Task: determine the biaxial strain in the (001) plane for which the in-plane stress of Ta2NbN3 (Cm) equals -11.7 GPa to within 1.0 GPa, using SevenNet-0 calculations in SevenNet 0.13.0. Only -2, -1, +1 and +2 % may be used as settings for the runs.

Starting at -1 %, the calculation gives -5.4 GPa. At present the value is too high. It is known that more stretching needs more tensile stress, so the search moves to -2 %. This gives -11.3 GPa. That lies within the tolerance, and the search is complete after two runs.